## Finding the strain along [1-100] under uniaxial stress that gives MgTi2CdO6 (R3) the wanted volume per atom

We look for the strain along [1-100] under uniaxial stress at which MgTi2CdO6 (R3) has a volume per atom of 11.295 Å³, within 0.007 Å³, and run SevenNet-l3i5 calculations in SevenNet to find it. Only -1.2, 0, +1.2 and +2.4 % are available as settings for the runs.

We begin with 0 %, which gives 11.335 Å³.

With the value too high, we turn to -1.2 %, because stretching a crystal usually gives it more volume. This run gives 11.290 Å³. With this result inside the tolerance, the search is complete.